At which biaxial strain in the (110) plane does the density of AlGa2Sb2N (I-4m2) reach 5.12 g/cm³, give or take 0.01 g/cm³? Calculations with PBE in SIESTA can answer that. Only -2, -1, 0, +1 and +2 % are available as settings for the runs.

The first run, at +2 %, gives 4.95 g/cm³. The value so far is too low. Since stretching a crystal usually lowers its density, the next setting to try is 0 %, which gives 5.03 g/cm³. A straight line through the last two runs reaches the target at about −2.2 %. The nearest available setting is −2 %, which gives 5.12 g/cm³. That is close enough, and the search ends.